Screening point defects in crystals that contain phosphorus for a specified maximum gap near the Fermi level

Among 12 point defects in crystals that contain phosphorus, we seek a maximum gap near the Fermi level of 1.289 eV, allowing a deviation of 0.040 eV. Calculations with PBE+D3(BJ) in CP2K proceed one candidate at a time. The starting point is the distance to the site's neighbours of each candidate, which earlier calculations supply as follows.

\begin{tabular}{lrrr}
\hline
candidate & crystal structure & defect & mean distance to neighbours (Å) \\
\hline
GaIn3AsP3 & Pmm2 & 8.33\% Cd & 2.557 \\
AlP & zinc blende & Ga-doped, cell of 32 atoms & 2.371 \\
AlGaInP3 & P3m1 & Cd-doped, cell of 36 atoms & 2.555 \\
GaP & I-4m2 & 12.5\% Zn, +1.5\% biaxial strain in the (001) plane & 2.348 \\
Al3AsP2 & C222 & 12.5\% Se & 2.523 \\
AlInP2 & R3m & 25\% Sn & 2.618 \\
Al4AsP3 & R3m & Ge-doped, cell of 32 atoms & 2.444 \\
AlInAsP & Pmm2 & 25\% S, −1.5\% biaxial strain in the (001) plane & 2.536 \\
In4AsP3 & Amm2 & S-doped, cell of 32 atoms & 2.635 \\
Al2SbP & P-4m2 & Te-doped, cell of 32 atoms & 2.706 \\
Ga2In3As2P3 & Cm & Si-doped, cell of 30 atoms & 2.503 \\
GaIn2AsP2 & P3m1 & Cd-doped, cell of 24 atoms & 2.599 \\
\hline
\end{tabular}

The choice of the next candidate follows a trend seen in earlier results for point defects in crystals that contain phosphorus: a larger distance to the site's neighbours mostly comes with a smaller maximum gap near the Fermi level. We begin with GaIn3AsP3 with 8.33% Cd, which gives 0.346 eV. We are below the target and move to GaP with 12.5% Zn, whose distance to the site's neighbours of 2.348 Å is smaller. This gives 1.264 eV. The result meets the target of 1.289 eV, so this crystal is the one sought.